**Which of the crystals of four elements meets a target minimum direct gap**

Target: a minimum direct gap of 1.846 eV, within 0.070 eV. Candidates: 9 crystals of four elements. Method: BLYP in SIESTA, one candidate per run. The geometries used here were relaxed with PBE in an earlier step. Each candidate's mean atomic mass is known in advance and listed below.

| candidate | structure | mean atomic mass (u) |
|---|---|---|
| Y2Ni2BiSb | R3m | 104 |
| ScAl2BN4 | Pm | 21 |
| NaMg2Ta3O10 | P4/mmm | 48 |
| NaScZr2O6 | I-42m | 35 |
| Al2GeSnO6 | R3 | 34 |
| BaCaTi2O6 | Pmm2 | 37 |
| AlGaIn2N4 | Cm | 48 |
| Zn2Cd3HgTe6 | P3m1 | 120 |
| NaCa2Ta3O10 | P4/mmm | 50 |

For crystals of four elements, earlier results show mean atomic mass and minimum direct gap mostly moving in opposite directions. A higher mean atomic mass therefore points to a smaller minimum direct gap. First calculated is BaCaTi2O6: 2.758 eV. A higher mean atomic mass should lower the result, so NaCa2Ta3O10 (50 u) follows and gives 2.610 eV. Drawing a straight line through the two latest points gives a mean atomic mass near 117 u, so Zn2Cd3HgTe6 (120 u) is next. It gives 0.341 eV. The value falls short of the target, which points to a lower mean atomic mass. Y2Ni2BiSb, with 104 u, gives 1.052 eV. The search closes here. From the results and the rule used to pick candidates, the wanted mean atomic mass lies between 50 u and 104 u, and none of the untried crystals has a value in that range. Closest so far: NaCa2Ta3O10, with 2.610 eV.